**Screening crystals that contain fluorine for a target maximum zone-centre phonon frequency without LO shift**

The task here is to pick out, from 10 crystals that contain fluorine, one with a maximum zone-centre phonon frequency without LO shift of 209.10 cm⁻¹ to within 10.00 cm⁻¹. The maximum zone-centre phonon frequency without LO shift is calculated one crystal after another, using LDA in GPAW 26.7.0. Earlier calculations give the mean nearest-neighbour distance of every candidate, listed below.

| candidate | structure | mean nearest-neighbour distance (Å) |
|---|---|---|
| AlPbS2F | P4/mmm | 2.295 |
| Cs2TlFeF6 | Fm-3m | 2.241 |
| SrClF | half-Heusler | 2.748 |
| CsSrF3 | cubic perovskite | 2.519 |
| NaInF4 | R-3m | 2.143 |
| NaYF4 | R-3m | 2.210 |
| PbClF | half-Heusler | 2.769 |
| CsPbF3 | cubic perovskite | 2.554 |
| TaVF | Cm | 2.113 |
| PbF2 | fluorite | 2.511 |

Earlier results for crystals that contain fluorine show that those with a larger mean nearest-neighbour distance mostly have a lower maximum zone-centre phonon frequency without LO shift. That guides which candidate to try.

First candidate: CsSrF3. Its maximum zone-centre phonon frequency without LO shift comes out at 391.38 cm⁻¹. Too high. Going to a larger mean nearest-neighbour distance, I picked PbClF (2.769 Å), which gives 211.00 cm⁻¹. This crystal fits the target of 209.10 cm⁻¹. The search ends here.